Which of 12 crystals with the rock-salt structure has a lattice parameter a of 5.41 Å, within 0.05 Å? The lattice parameter a is calculated for one candidate at a time, with r2SCAN in VASP 6.6.1.

The mean atomic mass is already available for each candidate. It is shown in the table.

```
candidate,mean atomic mass (u)
CoO,37
AlN,20
HfAs,127
CoP,45
GaTe,99
BaO,77
TiC,30
SnP,75
HoS,98
AlSe,53
LuN,94
NdSb,133
```

Earlier results for crystals with the rock-salt structure show that those with a higher mean atomic mass mostly have a larger lattice parameter a. This trend guided the choice of candidates. The search begins with BaO, which gives 5.58 Å. This is too high. A crystal with a lower mean atomic mass is next. This is SnP, with a mean atomic mass of 75 u. It gives 5.55 Å. The value is too high. The search moves to a lower mean atomic mass. AlSe, with 53 u, gives 5.43 Å. This is the crystal that was looked for. No further crystals were checked.